# The longitudinal speed of sound of crystals with the cubic perovskite structure and the choice of one crystal to match a target

Out of 10 crystals with the cubic perovskite structure, the aim was to find one with a longitudinal speed of sound of 2.8 km/s, allowing 0.2 km/s. Candidates were calculated one after another with r2SCAN in VASP 6.6.1.

Each candidate's volume per atom had been calculated earlier. The values were as follows.

| candidate | volume per atom (Å³) |
|---|---|
| CsGaCl3 | 27.24 |
| BaPbO3 | 16.09 |
| RbMgF3 | 13.29 |
| CsSnBr3 | 39.41 |
| LaAlO3 | 10.83 |
| ScInO3 | 13.01 |
| SnSiO3 | 9.95 |
| CsPbBr3 | 41.44 |
| CsPbCl3 | 36.07 |
| CsPbI3 | 51.19 |

Among crystals with the cubic perovskite structure, earlier results showed that the longitudinal speed of sound was mostly lower where the volume per atom was larger. The search followed this trend.

The first candidate was CsPbCl3, whose longitudinal speed of sound came out as 3.1 km/s. Since the last result was too high, a candidate with a larger volume per atom was taken. For CsSnBr3 (39.41 Å³), 2.9 km/s was obtained. The result was within the tolerance of the target, which identified this crystal as the one sought.